Goal: find the share of Pd replaced by Ru at which the bulk modulus of Pd (fcc) reaches 210.8 GPa, within 7.0 GPa. Calculations with PBEsol in Quantum ESPRESSO 7.5 answer this. We can run at 0, 25, 50, 75 and 100 %, nothing in between.

Starting at 25 %: 238.1 GPa.

Too high. With one point the direction is unknown, so the next run is at 75 %, giving 309.2 GPa.

The last two runs give a linear estimate of about 6 %. Nearest available: 0 %, with 206.5 GPa.

The search ends with this run, as the result lies within the tolerance.

All runs above, in order of execution:

```
share replaced (%)  bulk modulus (GPa)
25                               238.1
75                               309.2
0                                206.5
```